Suppose we need the change in volume per atom of CsPbI3 (cubic perovskite) to be -9.64 %, within 0.50 %. We find the pressure that achieves this by calculating with PBE in Quantum ESPRESSO 7.5 at one setting after another. Only a fixed set of settings is available for the runs, namely 1, 2, 3 and 4 GPa.

The first run, at 1 GPa, gives -5.62 %. We started at the edge of the range of settings. That result was too high, which left only the settings on one side as candidates. Of these, 2 GPa came next, with a result of -9.87 %. That is close enough to the target of -9.64 %, and no further runs were needed. In total the search took two runs. For exactly -9.64 %, interpolation between the runs points to roughly 1.95 GPa.